## Searching films that contain phosphorus for the desired work function

Which of 14 films that contain phosphorus has a work function of 4.617 eV, within 0.060 eV? The candidates were calculated one at a time with PBEsol in VASP 6.6.1 to answer this. Known from earlier work, the mean nearest-neighbour distance of each candidate appears in the table below.

| candidate | crystal structure | film | mean nearest-neighbour distance (Å) |
|---|---|---|---|
| TaNbAsP(010) | Imm2 | 5.1 Å | 2.49 |
| KNi2Sb2P2(100) | Immm | 15.7 Å | 2.43 |
| NiSi2P3(100) | Imm2 | 7.0 Å | 2.20 |
| Mo3PC2(10-10) | – | 8 Å, P at the surface | 2.17 |
| TaNbWP3(10-10) | – | 10 Å, W at the surface | 2.46 |
| SrZrPI(11-20) | R3m | 4.0 Å | 2.71 |
| Al2SbP(11-20) | R3m | 6.2 Å | 2.43 |
| CsMn2P2(101) | I4/mmm | 7.3 Å | 2.48 |
| Ga3SbAsP(010) | Imm2 | 6.1 Å | 2.44 |
| LiGaCuPTe(110) | – | 10 Å, Cu at the surface | 2.44 |
| GaB2P3(10-10) | – | 8 Å, Ga at the surface | 2.02 |
| GdP(001) | rock salt | 14.1 Å | 2.80 |
| ZrRuP(10-10) | P-62m | 5.6 Å | 2.50 |
| CoP(100) | Pnma | 7.5 Å | 2.18 |

For films that contain phosphorus, previous results indicate that the work function is mostly smaller when the mean nearest-neighbour distance is larger, and the search made use of this.

Ga3SbAsP(010) is taken first, and its work function comes to 4.786 eV. To bring the value down, the search moves to a larger mean nearest-neighbour distance and takes TaNbAsP(010) (2.49 Å), which gives 4.537 eV. From a straight line through the last two results, the target should lie at a mean nearest-neighbour distance of about 2.47 Å. Among the remaining crystals, CsMn2P2(101), at 2.48 Å, is closest and gives 3.798 eV. Contrary to the rule of thumb, CsMn2P2(101) takes the value further from the target, which shows that the mean nearest-neighbour distance does not decide everything, and the search continues. To raise the value, the search moves to a smaller mean nearest-neighbour distance and takes TaNbWP3(10-10) (2.46 Å), which gives 4.640 eV. The value is close enough to 4.617 eV to identify this crystal as the one sought, after four runs.